We want the Fermi velocity of CoAg (P3m1) to come to 5.058 ×10⁵ m/s, within 0.020 ×10⁵ m/s, by changing the biaxial strain in the (0001) plane. Calculations with PBEsol in Quantum ESPRESSO show when it does. The choice is limited to -1.5, -1, -0.5 and 0 %, the only settings at which runs can be made.

Start with 0 %: the result is 4.948 ×10⁵ m/s. The first result, taken at an end of the range, was too low. That leaves settings on one side only, so we go on with -0.5 %, which yields 5.059 ×10⁵ m/s. That is close enough to 5.058 ×10⁵ m/s, so we stop. An interpolation between the runs puts exactly 5.058 ×10⁵ m/s at about -0.495 %.